We set out to find which biaxial strain in its plane gives GaSe (single layer) a mean nearest-neighbour distance of 2.4904 Å, within 0.0008 Å, by calculating with PET-OMat-S in UPET. Any answer has to come from a short list, since runs are available at 0, +0.75, +1.5 and +2.25 % and nowhere in between.

The opening run is made at 0 % and returns 2.4849 Å. At this point the value is too low. It is well established that stretching a crystal usually moves its atoms apart, so +1.5 % is the sensible next step. It gives 2.4955 Å. Drawing a straight line through the two most recent results puts the target near +0.78 %. We run at +0.75 %, the closest setting on offer, and get 2.4904 Å. This falls within the tolerance of the target, and the search ends after three runs.